The target is a mean nearest-neighbour distance of 1.8886 Å ± 0.0004 Å for AlN (wurtzite). The biaxial strain in the (10-10) plane is varied, and each setting is evaluated with PET-MAD-S 1.6 in UPET. No settings other than -0.5, 0, +0.5 and +1 % are accessible in the calculations.

The first run, at 0 %, gave 1.8879 Å.

It is known that stretching a crystal usually moves its atoms apart. Because the current value is too low, +0.5 % was chosen next, and it yielded 1.8898 Å.

No setting meets the target. The target of 1.8886 Å lies between the results for the neighbouring settings 0 % and +0.5 %, but neither is within the tolerance. The closest result, 1.8879 Å, was obtained with 0 %. Linear interpolation between the two results reaches the target at about +0.18 %.